Target: a maximum zone-centre phonon frequency without LO shift of 750.89 cm⁻¹, within 8.00 cm⁻¹, among 13 crystals that contain oxygen. Calculations are PBEsol in VASP 6.6.1, one candidate per run.

Here is the mean nearest-neighbour distance of each candidate, as known from earlier work:

| candidate | mean nearest-neighbour distance (Å) |
|---|---|
| MgSe2O5 (C2/c) | 1.7572 |
| Li2NbBiO6 (R-3) | 1.9723 |
| SnO2 (rutile) | 2.0673 |
| PbSb2O6 (P-31m) | 2.0702 |
| Mg4ZnCdO6 (P-3m1) | 2.1315 |
| Ba2TiPbO6 (P4mm) | 2.1409 |
| NaLiTa2O6 (Pmm2) | 2.0060 |
| HfGe3O8 (Cmmm) | 1.9154 |
| Ba2ZrPbO6 (I4/m) | 2.2287 |
| Sr2PtSO6 (C2/m) | 1.8881 |
| LiCu7O4 (C2/m) | 1.8243 |
| BaZr2PbO6 (P4/mmm) | 2.2499 |
| PtSnO4 (P2/m) | 2.0098 |

Earlier results for crystals that contain oxygen show that those with a larger mean nearest-neighbour distance mostly have a lower maximum zone-centre phonon frequency without LO shift. I use this to choose the next candidate.

Starting with NaLiTa2O6, I get a maximum zone-centre phonon frequency without LO shift of 890.35 cm⁻¹. The result is above the target, so I picked BaZr2PbO6, with a larger mean nearest-neighbour distance of 2.2499 Å. Result: 739.57 cm⁻¹. By a straight line through the last two points, the target lies at a mean nearest-neighbour distance of about 2.2316 Å. Of the candidates left, Ba2ZrPbO6 is closest with 2.2287 Å. It gives 720.15 cm⁻¹. With Ba2ZrPbO6 the result got further from the target, so the mean nearest-neighbour distance alone does not decide it. To bring the value up I chose Ba2TiPbO6, whose mean nearest-neighbour distance of 2.1409 Å is smaller. Its result is 708.26 cm⁻¹. The rule of thumb fails for Ba2TiPbO6: the result moved away from the target. There is more to it than the mean nearest-neighbour distance. To bring the value up I chose SnO2, whose mean nearest-neighbour distance of 2.0673 Å is smaller. Its result is 733.25 cm⁻¹. The last two results point, along a straight line, to a mean nearest-neighbour distance near 2.0153 Å. I ran PtSnO4, whose mean nearest-neighbour distance is 2.0098 Å, and got 753.54 cm⁻¹. Good enough: this crystal meets the target, and it took six runs.